The density of VC (rock salt) depends on the pressure. Target: 6.20 g/cm³, tolerance 0.03 g/cm³. Each run is a GFN1-xTB calculation in tblite 0.8.0. Results can be obtained only for 0, 5, 10, 15 and 20 GPa.

The first run is at 0 GPa. It gives 5.94 g/cm³.

Current result: too low. From physics, pressure raises the density. So the search moves to 5 GPa. Result: 6.08 g/cm³.

The last two points, joined by a straight line, hit the target near 9.3 GPa. Next run: 10 GPa. Result: 6.21 g/cm³.

The target was 6.20 g/cm³. This result is within the tolerance, so the search stops.

All runs are listed below in the order they were made.

| pressure (GPa) | density (g/cm³) |
|---|---|
| 0 | 5.94 |
| 5 | 6.08 |
| 10 | 6.21 |